Which of the crystals that contain tin has the required Fermi velocity

The task is to find which of 9 crystals that contain tin has a Fermi velocity of 2.2 ×10⁵ m/s, within 0.2 ×10⁵ m/s. The Fermi velocity is computed with MS2 in VASP 6.6.1, one candidate at a time. Before these calculations, all structures had been relaxed with PBE.

For each candidate the mean atomic mass is known in advance. The values are as follows.

\begin{tabular}{lrr}
\hline
candidate & structure & mean atomic mass (u) \\
\hline
SiSnPbC & P3m1 & 91.5 \\
MnNiGeSn & F-43m & 76.2 \\
TaSn & P-3m1 & 149.8 \\
TiSn & P-3m1 & 83.3 \\
TiSiSnC & P3m1 & 51.7 \\
MnInNiSn & F-43m & 86.8 \\
AuSn & NiAs type & 157.8 \\
HfSiSnC & Pmm2 & 84.3 \\
MnGaNiSn & F-43m & 75.5 \\
\hline
\end{tabular}

We rely on a trend seen earlier for crystals that contain tin: where the mean atomic mass is higher, the Fermi velocity is mostly higher as well. This helps decide which candidate comes next.

1. First up is TiSn, with a calculated Fermi velocity of 3.0 ×10⁵ m/s.
2. That is above the target, so the next candidate should have a lower mean atomic mass: MnGaNiSn, whose mean atomic mass is 75.5 u. It gives 5.4 ×10⁵ m/s.
3. With MnGaNiSn, the value moved further from the target, which the rule of thumb did not predict. Mean atomic mass alone is not enough, so we keep searching. Since the value is too high, the next choice is TiSiSnC, whose mean atomic mass of 51.7 u is lower. It yields 2.3 ×10⁵ m/s.

This crystal falls within the tolerance of the target, so the search ends with it.